Calculations with GLLB-SC, run in GPAW, were used to find the biaxial strain in the (001) plane that brings the band gap of Sr2ZnN2 (I4/mmm) to 2.40 eV, allowing a deviation of 0.01 eV. Atomic positions and cells were taken from a prior relaxation with PBEsol. Calculations for this entry are available only at -1, 0, +1 and +2 %.

A first calculation at 0 % returns 2.36 eV.
The value is too low so far, and with a single data point the direction is not yet known. The second run, at -1 %, comes out at 2.32 eV.
Taking a straight line through the previous two runs, the target falls at about +1.0 %, and the closest setting that can be used, +1 %, produces 2.40 eV.
This result lies within the tolerance, and the search ends.